The target is a minimum optical phonon frequency of 148.55 cm⁻¹ ± 0.80 cm⁻¹ for TiO2 (I4_1/amd). The pressure is varied and each setting is evaluated with PBEsol in VASP. Calculations are available only at the following settings: 0, 2.5, 5 and 7.5 GPa.

An initial run at 0 GPa gives 139.70 cm⁻¹.
An extreme setting was tried first. Its result was too low, which leaves only the settings on one side of it. Of these, 5 GPa is run next and gives 151.06 cm⁻¹.
The results at 0 GPa and 5 GPa bracket the target. A run at 2.5 GPa, between them, yields 146.84 cm⁻¹.
No available setting reproduces 148.55 cm⁻¹ within the tolerance. The results for 2.5 GPa and 5 GPa, which are neighbours, lie on either side of it. Of the two, 2.5 GPa is closer, at 146.84 cm⁻¹. A linear estimate between them gives about 3.5 GPa.